# Tuning the mean nearest-neighbour distance of Si3N4 (I-43d) by biaxial strain in the (001) plane

This section finds, by r2SCAN+rVV10 calculations in the unnamed code, the biaxial strain in the (001) plane at which the mean nearest-neighbour distance of Si3N4 (I-43d) comes within 0.0007 Å of 1.7415 Å. Calculations are available only at 0, +1, +2 and +3 %.

An initial calculation at +1 % gives 1.7462 Å.

It is known that stretching a crystal usually moves its atoms apart. As the value so far is too high, the search continued with 0 %. The result was 1.7417 Å.

This meets the target within the tolerance. No further runs were made.